### Mean nearest-neighbour distance of crystals of space group Amm2: selection of a candidate

The aim is to find which of 12 crystals of space group Amm2 has a mean nearest-neighbour distance of 2.7499 Å, within 0.0200 Å. The mean nearest-neighbour distance is calculated for one candidate at a time with PBEsol in VASP. For all candidates the mean atomic mass is known in advance. The values are:

| candidate | mean atomic mass (u) |
|---|---|
| MnFe2Ni3B6 | 33.96 |
| CaCdPtSn | 116.57 |
| CsAg2IBrCl | 98.48 |
| TaWMoAs3 | 114.25 |
| Ni5AuSn2 | 90.98 |
| Ni2Pt4SiGe2 | 119.01 |
| TiNb2CN2 | 45.62 |
| GaIn2W2C | 113.18 |
| Ti3Mn3InP | 56.78 |
| Al7Co4CuRh2 | 49.57 |
| Pd2Ir3RuSi3 | 108.31 |
| In4Bi3Sb | 151.00 |

The choice was guided by earlier results for crystals of space group Amm2, in which a higher mean atomic mass mostly comes with a larger mean nearest-neighbour distance.

The search begins with MnFe2Ni3B6, which gives 1.9532 Å. The value is under the target. Next is In4Bi3Sb, whose mean atomic mass is higher, at 151.00 u. The result is 3.0707 Å. A straight line through the last two results puts the target at a mean atomic mass of about 117.40 u. Of the candidates left, CaCdPtSn comes nearest, with 116.57 u, and it gives 2.7965 Å. A straight line through the last two results puts the target at a mean atomic mass of about 110.72 u. Of the crystals left, Pd2Ir3RuSi3 comes nearest, at 108.31 u, and gives 2.3927 Å. From the last two results, a linear estimate gives roughly 115.62 u for the mean atomic mass. The candidate left that comes nearest is TaWMoAs3 (114.25 u). It gives 2.5558 Å. Based on the results and the rule used to guide the search, the crystal sought should have a mean atomic mass between 114.25 u and 116.57 u. None of the remaining candidates falls within these limits, so the search was stopped. The nearest value came from CaCdPtSn (2.7965 Å).